To find the pressure that brings the volume per atom of Sb4Te5Se (Cm) to 29.02 Å³ within 0.20 Å³, a series of PET-MAD-S 1.6+D3(BJ) calculations was run in UPET 0.3.1. Calculations are, however, available only at 0, 1, 2, 3 and 4 GPa, so the answer must be drawn from these settings alone.

A first calculation at 4 GPa produces 28.31 Å³. 2 GPa is the setting taken next. The reasoning is straightforward: the value is at present too low, and pressure lowers the volume per atom. At 2 GPa the calculation gives 29.99 Å³. A straight line through the last two runs reaches the target at about 3.2 GPa. The nearest available setting is 3 GPa, which gives 29.05 Å³. This agrees with the target of 29.02 Å³ to within the tolerance, and the search ends after three runs.

The runs described above are listed in the table below, in the order in which they were carried out.

```
pressure (GPa)  volume per atom (Å³)
4                              28.31
2                              29.99
3                              29.05
```